Screening crystals that contain rhodium for a chosen band gap

The task: find, among 9 crystals that contain rhodium, a crystal whose band gap is 2.8 eV within 0.1 eV. We run HSE06 in VASP 6.6.1, one candidate at a time. We used structures already relaxed with PBEsol and did not relax them again. Listed below is the known mean atomic mass for each of the candidates.

```
candidate          mean atomic mass (u)
Li2AlRhO4 (P-3m1)                    26
ScRh (CsCl type)                     74
CdRh2O4 (spinel)                     55
RhAs2 (P2_1/c)                       84
RhS2 (Pa-3)                          56
ZnCdRh4O8 (F-43m)                    51
TiMnRhGe (F-43m)                     70
RhTe (NiAs type)                    115
RhBi2 (P2_1/c)                      174
```

Earlier results for crystals that contain rhodium show that those with a higher mean atomic mass mostly have a smaller band gap. We use this to choose the next candidate.

1. For RhBi2, the first candidate, the band gap is 0.0 eV.
2. The result falls short, so we pick RhAs2, whose mean atomic mass is lower at 84 u. We get 0.7 eV.
3. Below the target, so a lower mean atomic mass is next: Li2AlRhO4 with 26 u. Result: 3.2 eV.
4. Drawing a line through the last two points, the target sits near a mean atomic mass of 35 u. ZnCdRh4O8 comes closest with 51 u and gives 2.8 eV.

That matches the target 2.8 eV within the tolerance, so this is the crystal we wanted.